Band gap of CdSiP2 (I-42d) as a function of biaxial strain in the (001) plane

A series of PBEsol calculations with VASP was used to identify the biaxial strain in the (001) plane at which the band gap of CdSiP2 (I-42d) comes to 1.31 eV, within 0.02 eV. Calculations are available only at the following settings: -1.5, -0.75, 0, +0.75 and +1.5 %.

The first setting, 0 %, gives a value of 1.25 eV.

This lies below the target. A second run at +1.5 %, needed to determine the direction of change, yields 1.10 eV.

From a linear estimate based on the last two runs, the target should be reached near -0.60 %. The run at -0.75 %, the nearest available setting, gives 1.32 eV.

The tolerance is thus satisfied, and the search terminates after three runs.